For 9 films that contain lithium, HSE06@PBE calculations in GPAW 26.7.0 determine the electron affinity one crystal at a time until one matches 2.99 eV within 0.07 eV. The crystal structures come from an earlier relaxation with PBE. Earlier calculations give the band gap of each candidate, listed below.

| candidate | crystal structure | film | band gap (eV) |
|---|---|---|---|
| Li3LaSeC(11-20) | P3m1 | 8.1 Å | 1.758 |
| Li2Te(311) | antifluorite | 11.8 Å | 2.960 |
| Li3PS4(100) | I-42m | 11.2 Å | 3.290 |
| LiBO2(110) | I-42d | 4.5 Å | 6.664 |
| LiAlO2(001) | P4_12_12 | 4.7 Å | 5.082 |
| Na2Li4Te3(110) | – | 8 Å, Li at the surface | 2.801 |
| Li3Be5Ag2As5(100) | – | 9 Å, Ag at the surface | 1.038 |
| Na2LiF3(10-10) | P-3m1 | 8.2 Å | 7.253 |
| LiGaS2(11-20) | R3m | 3.6 Å | 4.286 |

Among films that contain lithium, a larger band gap mostly goes with a smaller electron affinity, according to earlier results. The search uses this to pick candidates.

The first candidate is Na2LiF3(10-10), with an electron affinity of 1.41 eV. To raise the value, the next candidate is Li3PS4(100), with a smaller band gap of 3.290 eV. It gives 3.23 eV. A straight line through the last two results puts the target at a band gap of about 3.813 eV. Among the remaining candidates, LiGaS2(11-20) comes nearest (4.286 eV), and it gives 2.97 eV. The result falls within the tolerance of the target, so this crystal is the one sought, found after three runs.